**Adjusting the share of F replaced by Cl until BaF2 (Pnma) has the wanted volume per atom**

You want to know what share of F replaced by Cl brings the volume per atom of BaF2 (Pnma) to 24.812 Å³, give or take 0.200 Å³. I find out with PBEsol in the unnamed plane-wave code. I can run the calculations at 0, 37.5, 62.5, 75 and 100 % and at no other settings.

I start at 0 % and get 17.456 Å³. A value below the target came from the very first run, which used an extreme setting. Only the settings on the opposite side are left, and 37.5 % is tried next, giving 23.023 Å³. The value moves toward the target without reaching it, so I go on to 75 % and get 25.275 Å³. Going by a straight line through the last two points, the target lies at about 67 %. So I take 62.5 %, the nearest setting, which gives 24.699 Å³. This lies within the tolerance, so I stop the search.